For Mg4ZnSnO6 (P2/m), the pressure is varied until the volume per atom equals 10.63 Å³ within 0.03 Å³. Each run uses SevenNet-l3i5 in SevenNet. The available settings are restricted to 0, 2, 4 and 6 GPa.

The search starts at 0 GPa, which gives 11.00 Å³.

The current value is too high. Since pressure lowers the volume per atom, the next run moves to 4 GPa, which gives 10.64 Å³. That lies within the tolerance, so no further run is needed. Total: two runs.